In this exercise we ask at which share of As replaced by Bi the formation energy of Cd2Ge2As3P (C2) reaches -0.076 eV/atom, within 0.010 eV/atom. We answer it with PET-OMat-S calculations in UPET. The available settings are limited to 0, 33.3, 66.7 and 100 %.

At 33.3 %, the first calculation gives -0.004 eV/atom. That is too high. From one run we cannot tell which way to go, so we try 100 % next. It gives 0.113 eV/atom.

The last step went the wrong way, so we try 0 %, on the other side. This gives -0.083 eV/atom. This is within the tolerance, so the search ends here. An interpolation between the runs shows that exactly -0.076 eV/atom would come at about 3.0 %.